To determine the thickness of a film with (100) faces at which ZnAl4Ni (I422) attains a mean nearest-neighbour distance of 2.41 Å, within 0.01 Å, a series of PBEsol calculations was carried out in GPAW. Calculations are available only at 6, 9.1, 12.1 and 15.1 Å, so the search is confined to these settings.

The search begins at 12.1 Å, where the value is 2.45 Å.

The result lies above the target. To find out which way to go, a further run at 6 Å was performed, which gives 2.40 Å.

That result falls within the tolerance, which brought the search to an end.